Which of 9 crystals with the cubic perovskite structure has a volume per atom of 22.368 Å³, within 0.400 Å³? To answer this, the volume per atom is calculated with PBE+D4 in CP2K for one candidate after another. Below is a table of the candidates and their known mean atomic mass.

| candidate | mean atomic mass (u) |
|---|---|
| CsTlBr3 | 115.4 |
| BaLiF3 | 40.3 |
| BaLiH3 | 29.5 |
| CsHgF3 | 78.1 |
| CsSrF3 | 55.5 |
| BaLiCl3 | 50.1 |
| CsCdF3 | 60.5 |
| CsCaF3 | 46.0 |
| KMgF3 | 24.1 |

The selection is guided by a trend seen in earlier results for crystals with the cubic perovskite structure: a higher mean atomic mass mostly comes with a larger volume per atom. Starting with CsTlBr3, the calculated volume per atom is 39.619 Å³. This is too high, so the next candidate has a lower mean atomic mass: CsSrF3, whose mean atomic mass is 55.5 u. It gives 22.567 Å³. With this result, the search for a crystal near 22.368 Å³ is complete.